We want the biaxial strain in the (10-10) plane at which Li6AsP (P-6m2) has a mean nearest-neighbour distance of 2.53 Å, to within 0.01 Å. The runs below use optB86b-vdW in VASP 6.6.1. Only the settings 0, +1.5, +3 and +4.5 % can be used here, so any value in between has to be judged from these runs.

Run 1 is at 0 % and yields 2.49 Å.
The current value is too low, and stretching a crystal usually moves its atoms apart. This points to +1.5 % as the next setting. The run gives 2.51 Å.
Fitting a straight line to the last two runs gives about +3.0 %. The nearest available setting, +3 %, yields 2.53 Å.
This falls inside the tolerance, so no further runs are needed. In total the search took three runs.

The table below lists all runs described above, in the order in which they were made.

| strain (%) | mean nearest-neighbour distance (Å) |
|---|---|
| 0 | 2.49 |
| 1.5 | 2.51 |
| 3 | 2.53 |